The task: find the biaxial strain in the (001) plane at which Sr2NbAlO6 (P4/mmm) has a density of 5.637 g/cm³, to within 0.010 g/cm³. Each run is an LDA calculation in Quantum ESPRESSO 7.5. Keep in mind that runs can be done at -1.6, -0.8, 0, +0.8 and +1.6 % and nowhere in between.

The search begins at 0 %, which gives 5.578 g/cm³.
Because stretching a crystal usually lowers its density, a value that is too low points to -1.6 %. That run gives 5.697 g/cm³.
From the last two runs, a linear estimate puts the target at about -0.79 %. At -0.8 %, the nearest available setting, the result is 5.638 g/cm³.
This is within the tolerance, so the search stops here.